Crystals of three elements selected by Young's modulus

Which of 11 crystals of three elements has a Young's modulus of 20.12 GPa, to within 3.00 GPa? The Young's modulus is obtained candidate by candidate from PBE+D3(BJ) calculations in CP2K 2026.2. The mean nearest-neighbour distance of every candidate is known from earlier calculations and is given in the following table.

```
candidate        mean nearest-neighbour distance (Å)
Al4BiSb3 (Pmm2)                                2.677
Sn2SeS3 (P3m1)                                 2.629
Cd2SbCl (R3m)                                  2.778
Al4AsP3 (R3m)                                  2.371
InBAs2 (P-4m2)                                 2.283
GaInTe2 (R3m)                                  2.704
In4AsP3 (P-43m)                                2.576
GaCuBr4 (P2/m)                                 2.581
In2SeS (P-6m2)                                 2.606
Cd2TeSe (P3m1)                                 2.702
TlSbO2 (P4mm)                                  2.237
```

In earlier work on crystals of three elements, crystals with a larger mean nearest-neighbour distance were mostly found to have a lower Young's modulus. The search uses this tendency to select candidates.

For the first candidate, In4AsP3, the calculation gives 76.57 GPa.

Since the result is too high, Cd2SbCl is chosen next for its larger mean nearest-neighbour distance (2.778 Å). Its calculation yields 12.25 GPa.

A linear estimate from the last two results puts the target near a mean nearest-neighbour distance of 2.753 Å. The nearest remaining candidate is GaInTe2, at 2.704 Å, which yields 39.44 GPa.

The search ended without a match. The results so far and the rule that guided the search place the wanted crystal at a mean nearest-neighbour distance between 2.704 Å and 2.778 Å, but none of the untried candidates lies in that range. The closest result was that of Cd2SbCl, at 12.25 GPa.